# Which of the crystals of space group R-3 that contain oxygen has the wanted density

Which crystal, of 11 crystals of space group R-3 that contain oxygen, reaches a density of 4.8 g/cm³, within 0.1 g/cm³? Candidates are calculated singly with SevenNet-0 in SevenNet.

Each candidate's mean atomic mass, known beforehand, is given below.

| candidate | mean atomic mass (u) |
|---|---|
| La2HfPbO6 | 75.95 |
| HfZnO3 | 58.37 |
| SnPbB2O6 | 44.35 |
| Na8HfO6 | 30.56 |
| Y2AlGaO6 | 37.05 |
| LaCuC2O6 | 32.25 |
| Li8HfO6 | 22.00 |
| MgGeO3 | 28.99 |
| La2SnPbO6 | 69.97 |
| Sc3GaO6 | 30.06 |
| CdSiO3 | 37.70 |

Earlier results for crystals of space group R-3 that contain oxygen show that those with a higher mean atomic mass mostly have a higher density. This guides the choice of candidate. CdSiO3 comes first. Its density is 5.9 g/cm³. Too high. Next comes Li8HfO6, with a lower mean atomic mass of 22.00 u. Result: 4.0 g/cm³. A straight line through the last two results puts the target at a mean atomic mass of about 28.61 u. MgGeO3 comes nearest among those left, at 28.99 u, and gives 4.8 g/cm³. A match. Search finished after three runs.